We look for the crystal among 8 sheets that contain antimony whose interlayer binding energy is 0.394 J/m², within 0.006 J/m², and calculate the interlayer binding energy of one candidate at a time with MACE-MPA-0+D3(BJ) in MACE.

The following table reports the layer spacing of each candidate as known from earlier calculations.

\begin{tabular}{lrr}
\hline
candidate & form & layer spacing (Å) \\
\hline
Sb2Te3 & parallel, Te over Te & 11.1473 \\
Sb2Te2Se & parallel, Te over Se & 10.8337 \\
BiSbTe3 & parallel, Te over Te & 11.2767 \\
BiSbTeSe2 & parallel, Se over Te & 9.6429 \\
ScSbTeSe2 & parallel, Te over a deeper Se & 9.5115 \\
InSbTe2Se & turned 180°, Te over Se & 9.9190 \\
BiSbTe2Se & parallel, Te over Bi & 10.1807 \\
BiSbTe2S & turned 180°, Te over Sb & 9.9734 \\
\hline
\end{tabular}

Among sheets that contain antimony, a larger layer spacing mostly goes with a lower interlayer binding energy, as earlier results show. The search uses this to pick candidates. The search starts with Sb2Te2Se, whose interlayer binding energy comes out at 0.268 J/m². To raise the result, the next candidate is BiSbTe2S, whose layer spacing of 9.9734 Å is smaller. It gives 0.392 J/m². This meets the target of 0.394 J/m², so this crystal is the one sought.